Which of the crystals that contain aluminium meets a target band gap

Target: a band gap of 3.8 eV, within 0.2 eV. Candidates: 15 crystals that contain aluminium. Method: LDA in VASP, one calculation per candidate.

The table below shows each candidate's volume per atom, as found in earlier calculations.

| candidate | volume per atom (Å³) |
|---|---|
| ScAlMgO4 (Imma) | 10.419 |
| Al3InC3 (P-6m2) | 13.254 |
| ScAlGa2O6 (R3) | 9.654 |
| LaAl2BiO6 (I-42m) | 10.479 |
| Al2Ga2Se3S (P3m1) | 22.959 |
| Al2PdGe2 (P-3m1) | 17.376 |
| AlGaPN (P3m1) | 14.640 |
| Al2Ga3As2N3 (R3m) | 14.701 |
| Al3Ga3As5P (P3m1) | 21.884 |
| Al2GaInN4 (P-42m) | 11.575 |
| YAl3N4 (Pm-3m) | 10.102 |
| Al2In2SbAs3 (R3m) | 26.340 |
| Al3GaSb4 (I2_12_12_1) | 28.558 |
| TaAl5 (R-3c) | 15.708 |
| La2AlBiO6 (Fm-3m) | 13.313 |

Among crystals that contain aluminium, a larger volume per atom has mostly gone with a smaller band gap in earlier results. That is used here to pick candidates. Candidate one is Al2PdGe2, and it gives 0.0 eV. The result is below the target. Moving to a smaller volume per atom, we try ScAlGa2O6 (9.654 Å³), which gives 3.9 eV. This is the crystal we were looking for, found after two runs.